The strain along [0001] under uniaxial stress is sought at which the minimum direct gap of BN (P6_3/mmc) reaches 3.56 eV, within 0.01 eV. This is answered by calculations with rev-vdW-DF2 in Quantum ESPRESSO. Available settings: 0, +1, +2 and +3 %. No other settings can be run.

The search is started at 0 %. The result is 3.51 eV. Too low a value was returned by the first run. That run had been made at an extreme setting. For this reason the remaining candidates all lie on one side, and +1 % is taken next. The result is 3.56 eV. The result is close enough to 3.56 eV, and the search is complete.